The task is to find, among 11 crystals that contain bismuth, a crystal whose density lies within 0.300 g/cm³ of 13.841 g/cm³. Candidates are calculated one after the other with PET-OMat-S in UPET. The following table lists the candidates and their mean atomic masses, which are already known.

```json
[
  {"candidate": "RuBiO3", "structure": "P4mm", "mean atomic mass (u)": 72},
  {"candidate": "HgPbBi2", "structure": "P4/mmm", "mean atomic mass (u)": 206},
  {"candidate": "AuBi", "structure": "P4/mmm", "mean atomic mass (u)": 203},
  {"candidate": "Al2In2BiP3", "structure": "Amm2", "mean atomic mass (u)": 73},
  {"candidate": "K3In3Bi2", "structure": "P-6m2", "mean atomic mass (u)": 110},
  {"candidate": "Ti3Bi4O12", "structure": "C2/m", "mean atomic mass (u)": 62},
  {"candidate": "Eu2HgBi", "structure": "Heusler", "mean atomic mass (u)": 178},
  {"candidate": "K3TaBi2O9", "structure": "P4/mmm", "mean atomic mass (u)": 57},
  {"candidate": "Cd2Ge2Bi3P", "structure": "C2", "mean atomic mass (u)": 128},
  {"candidate": "TiAlBi2O6", "structure": "R3", "mean atomic mass (u)": 59},
  {"candidate": "AgPtBi2", "structure": "P-3m1", "mean atomic mass (u)": 180}
]
```

Among crystals that contain bismuth, a higher mean atomic mass has mostly gone with a higher density in earlier results, and the search uses this as a guide.

The first result is that of K3TaBi2O9: 6.455 g/cm³.

With the value too low, a candidate with a higher mean atomic mass follows. AuBi, whose mean atomic mass is 203 u, gives 13.988 g/cm³.

With this, the search has found the crystal it was looking for after two runs.